Calculations with PBEsol in Quantum ESPRESSO 7.5 locate the biaxial strain in the (001) plane at which the minimum optical phonon frequency of KMgF3 (cubic perovskite) comes to 122 cm⁻¹, accepting a deviation of 1 cm⁻¹. We compute this quantity only at 0, +1, +2 and +3 %.

The search begins at +1 %, which yields 137 cm⁻¹. A second run at +2 % gives 130 cm⁻¹. It is needed because the first value is too high and one run does not show which way to move. A linear estimate from the last two runs puts the target near +3.1 %, so we run at +3 %, the closest available setting, and obtain 123 cm⁻¹. With this value inside the tolerance around the target of 122 cm⁻¹, the search concludes.